## Crystals of space group R3m that contain nitrogen screened by minimum direct gap

We look for a minimum direct gap of 2.098 eV, within 0.100 eV, among 12 crystals of space group R3m that contain nitrogen. The minimum direct gap is calculated with r2SCAN in VASP, one candidate at a time. Earlier calculations give the formation energy of each candidate. Here they are.

| candidate | formation energy (eV/atom) |
|---|---|
| GaB4N5 | −0.9236 |
| B2PN | −0.3373 |
| Ba2AuN | −0.7097 |
| In5B2N7 | 0.0839 |
| NaCNO | −1.0841 |
| AlSbPN | −0.0775 |
| Y2ScInN4 | −1.5207 |
| MgSiN2 | −1.0380 |
| Lu2YAlN4 | −1.7747 |
| InAlN2 | −0.7701 |
| Al2B3N5 | −1.1424 |
| InBN2 | 0.0304 |

We can lean on earlier results for crystals of space group R3m that contain nitrogen. In those, crystals with a higher formation energy mostly had a smaller minimum direct gap. The choice follows this trend.

Our first calculation is for NaCNO. It gives 5.182 eV. That is too high. So next we pick a crystal with a higher formation energy: In5B2N7, at 0.0839 eV/atom. It gives 0.367 eV. The linear estimate from the last two results is a formation energy of about −0.3360 eV/atom. B2PN, at −0.3373 eV/atom, is the nearest one left. Its result is 1.624 eV. A straight line through the last two results puts the target at a formation energy of about −0.4961 eV/atom. Of the crystals left, Ba2AuN comes nearest, at −0.7097 eV/atom. It gives 1.063 eV. This is further from the target than before, even though Ba2AuN was chosen by the rule of thumb. Clearly the formation energy is not the only thing that matters. We keep going. We are below the target. So we look for a lower formation energy. MgSiN2, at −1.0380 eV/atom, gives 2.121 eV. That is close enough to 2.098 eV. This crystal is the one we wanted.